# A crystal with a given minimum direct gap among crystals that contain tellurium

Target: a minimum direct gap of 4.8 eV, within 0.1 eV. Candidates: 15 crystals that contain tellurium. Each is calculated with HSE06@PBE in GPAW, one at a time. The geometries used here come from a prior PBEsol relaxation.

For each candidate, the mean atomic mass is known in advance. The values are:

| candidate | structure | mean atomic mass (u) |
|---|---|---|
| Pb5TeSe4 | C2/m | 147.95 |
| TeSO6 | R-3 | 31.96 |
| Pb4TeSe2S | Cm | 143.30 |
| Mg2Te3O8 | C2/c | 43.03 |
| Zn2TeSe | R3m | 84.33 |
| CdTe | P3_121 | 120.00 |
| Be2Cd2TeSe3 | P3m1 | 75.92 |
| Hg3PbTe2Se2 | Cm | 152.76 |
| Ge2Pb4TeSe4S | Amm2 | 120.80 |
| Bi3SbTe5Se | Cm | 146.57 |
| Ge8Te4Se3S | C2/m | 85.03 |
| K2LaLuTe4 | C2/m | 112.81 |
| Ge3TeSeS | Cm | 76.09 |
| ZnCd2Te3 | Cmc2_1 | 112.17 |
| Ba2CdHgTe4 | Pmn2_1 | 137.26 |

For crystals that contain tellurium, a higher mean atomic mass mostly goes with a smaller minimum direct gap. The choice of candidate follows this. CdTe is calculated first. The minimum direct gap is 0.9 eV. To bring the value up, a crystal with a lower mean atomic mass is chosen. This is Mg2Te3O8 (43.03 u), which gives 4.8 eV. That is within the tolerance, so this crystal is the one sought. The search took two runs.